## Share of Ge replaced by Pb required for a target lattice parameter c in Ge3SnSe2S2 (Pm)

Target: a lattice parameter c of 6.0034 Å for Ge3SnSe2S2 (Pm), within 0.0050 Å. Parameter: share of Ge replaced by Pb. Method: PBEsol in VASP. Settings other than 0, 33.3, 66.7 and 100 % cannot be run.

At 33.3 %, the calculated value is 5.8210 Å. The result falls short of the target. A second run at 100 %, needed to establish the direction, yields 6.0134 Å. Between 33.3 % and 100 % the result crosses the target, so 66.7 % is chosen next, giving 6.0020 Å. This is within the tolerance, and the search ends.

For reference, the runs are tabulated below in the order in which they were carried out.

```
share replaced (%),c (Å)
33.3,5.8210
100,6.0134
66.7,6.0020
```